Among 12 crystals that contain platinum, the search is for a crystal with a transverse speed of sound of 2.491 km/s, within 0.040 km/s, and the candidates are taken one by one and calculated with EAM using LAMMPS.

The mean nearest-neighbour distance of each candidate, known from earlier calculations, is listed in the following table.

```
candidate   structure  mean nearest-neighbour distance (Å)
Al3Cu2Pt         Fmm2                                2.533
Fe2PdPt5       I4/mmm                                2.695
Fe3CoNiPt        Amm2                                2.505
Fe3Ni5Pt4        Pmmm                                2.535
CoNi6Pt         Fm-3m                                2.506
Co3PdPt2         P3m1                                2.578
PtW2         fluorite                                2.652
Co3Ni7PdPt       Pmmm                                2.492
Fe4Pt          I4/mmm                                2.458
Ni2PdPt          R-3m                                2.601
FePt           P4/mmm                                2.619
CoCu5Pt            Cm                                2.509
```

Earlier results for crystals that contain platinum show that those with a larger mean nearest-neighbour distance mostly have a lower transverse speed of sound, and this trend guides the choice of candidates. For the first candidate, Fe4Pt, the result is 2.693 km/s. Because the value exceeds the target, Co3Ni7PdPt is tried next, since its mean nearest-neighbour distance of 2.492 Å is larger. It returns 2.495 km/s. With this result, the crystal in question is identified as the one that was sought, after two runs in total.